**Searching among crystals of space group R-3m for a chosen maximum zone-centre phonon frequency without LO shift**

This search asks which of 11 crystals of space group R-3m reaches a maximum zone-centre phonon frequency without LO shift of 136 cm⁻¹, with a tolerance of 10 cm⁻¹. The calculations use PET-OMAD-S in UPET and treat the candidates one by one. We can draw on earlier calculations here, since they give the bulk modulus of every candidate. The table that follows summarizes them.

```
candidate,bulk modulus (GPa)
NbMo3,234
SnPbSe2,46
LiYS2,51
CsInS2,46
Ni3O2,112
Li3Al2,38
CaSi2,62
NiCu,190
Ca4Ag2PbBi,40
Ba2SbCl,23
RbLuTe2,28
```

Earlier results for crystals of space group R-3m show that those with a higher bulk modulus mostly have a higher maximum zone-centre phonon frequency without LO shift as well, and we can use this to guide our choice.

Our first choice is LiYS2. Its maximum zone-centre phonon frequency without LO shift turns out to be 304 cm⁻¹. This is too high, so we next try a crystal with a lower bulk modulus: Ba2SbCl, whose bulk modulus is 23 GPa. It gives 120 cm⁻¹. Estimate by straight line: bulk modulus ≈ 25 GPa. Next RbLuTe2 (28 GPa): 130 cm⁻¹. That is close enough to 136 cm⁻¹, which makes this crystal the one we wanted. We needed three runs to find it.